Search over pressure for a target lattice parameter a in TiSiP2I2 (Pm)

For TiSiP2I2 (Pm), the goal is a lattice parameter a of 6.157 Å within 0.020 Å, and the pressure that gives it is sought through rev-vdW-DF2 calculations in VASP. Runs are possible at 0, 0.5, 1 and 2 GPa only, so the answer has to be one of these settings.

The search begins at 0 GPa, with a result of 6.353 Å.
With the value too high, the choice of the next setting follows from the fact that pressure usually shortens the lattice parameters. It is 0.5 GPa, with a result of 6.241 Å.
The last two runs, joined by a straight line, point to about 0.87 GPa. The run is made at 1 GPa, the nearest available setting, with a result of 6.146 Å.
That result lies close enough to 6.157 Å, so no further run is needed.